Among 10 crystals that contain gallium, one is sought whose effective electron mass equals 0.152 mₑ within 0.020 mₑ. Each candidate is calculated in turn with MVS in VASP 6.6.1. Structural relaxation was done separately, with r2SCAN, before the properties were calculated.

For each candidate, the minimum direct gap has already been calculated. These values are given in the table that follows.

<table>
<tr><th>candidate</th><th>minimum direct gap (eV)</th></tr>
<tr><td>ScGaCu2S4 (I-42m)</td><td>1.60</td></tr>
<tr><td>AlGaAg2S4 (I-42m)</td><td>2.07</td></tr>
<tr><td>LiGaS2 (I-42d)</td><td>4.19</td></tr>
<tr><td>Al2Ga2SbAs3 (Amm2)</td><td>1.31</td></tr>
<tr><td>Ga2CuAsS2 (I-4m2)</td><td>0.92</td></tr>
<tr><td>GaAuS2 (I-42d)</td><td>1.12</td></tr>
<tr><td>Be2GaCuS4 (I-42m)</td><td>2.97</td></tr>
<tr><td>GaAg2BiS4 (I-42m)</td><td>1.48</td></tr>
<tr><td>GaTlCu2S4 (I-42m)</td><td>0.30</td></tr>
<tr><td>NaGaS2 (I-42d)</td><td>3.96</td></tr>
</table>

Earlier results for crystals that contain gallium show that those with a larger minimum direct gap mostly have a larger effective electron mass. This guides the choice of candidates.

1. For the first candidate, Be2GaCuS4, the calculated effective electron mass is 0.462 mₑ.
2. The value exceeds the target. The next choice is Al2Ga2SbAs3, which has a smaller minimum direct gap of 1.31 eV, and the calculation gives 0.161 mₑ.

After two runs, Al2Ga2SbAs3 is found to meet the target, with a calculated value of 0.161 mₑ.